### Searching crystals that contain gadolinium for a wanted maximum zone-centre phonon frequency without LO shift

I am searching 11 crystals that contain gadolinium for a maximum zone-centre phonon frequency without LO shift of 525.62 cm⁻¹, within 20.00 cm⁻¹, calculating one candidate at a time with PBEsol in the unnamed plane-wave code. Earlier calculations give the following volumes per atom for the candidates:

```
candidate,structure,volume per atom (Å³)
GdGa3O6,R3,10.7
GdPtSb,half-Heusler,23.6
Gd2O3,P-3m1,13.9
Gd2SeO2,P-3m1,17.5
Gd2O3,P-4m2,15.9
Gd4BiSbS4,P4/mmm,26.4
Gd2BiN,P4/nmm,23.3
GdYN2,P-6m2,17.1
Ce2GdO3,P-3m1,14.6
ThGd,CsCl type,30.3
GdCd,CsCl type,25.6
```

From what I have seen before for crystals that contain gadolinium, the maximum zone-centre phonon frequency without LO shift tends to fall as the volume per atom rises. I pick candidates on that basis.

I started with GdPtSb and got 151.33 cm⁻¹.

The result is below the target, so I picked GdGa3O6, with a smaller volume per atom of 10.7 Å³. Result: 666.23 cm⁻¹.

Linear estimate: volume per atom about 14.2 Å³. Nearest remaining: Gd2O3 (P-3m1), 13.9 Å³. Result: 469.95 cm⁻¹.

Stopping the search. By the guiding rule and what I have computed, the volume per atom of the crystal I am after should sit between 10.7 Å³ and 13.9 Å³. None of the remaining candidates lies there. Closest so far: Gd2O3 (P-3m1), at 469.95 cm⁻¹.